In this exercise we search among 9 crystals of three elements for one whose transverse speed of sound is 1.932 km/s within 0.060 km/s. Each candidate is calculated in turn with PET-OMAD-S in UPET 0.3.1.

We start from what earlier calculations have already established, namely the volume per atom of each candidate, given in the table that follows.

\begin{tabular}{lrr}
\hline
candidate & structure & volume per atom (Å³) \\
\hline
MgAlSi & P4/nmm & 17.77 \\
MgZn2S3 & P3m1 & 20.28 \\
Ti4Al3Mo & Cm & 15.77 \\
Ti2TaB6 & R-3m & 8.58 \\
TiSnS4 & Imma & 21.05 \\
In2BSb3 & I-4m2 & 28.21 \\
Y3AgIr2 & P-3m1 & 20.30 \\
Ga2CdS4 & I-4 & 22.20 \\
LiIn2Rh & Heusler & 16.57 \\
\hline
\end{tabular}

For crystals of three elements, earlier results indicate that volume per atom and transverse speed of sound mostly run against each other. A larger volume per atom tends to mean a smaller value of transverse speed of sound, and we let this steer the search.

First we calculate Ti2TaB6 and obtain a transverse speed of sound of 5.673 km/s.

We are above the target and therefore move to a larger volume per atom. For In2BSb3, at 28.21 Å³, we find 1.942 km/s.

With this result the search ends, since the crystal matches the target of 1.932 km/s.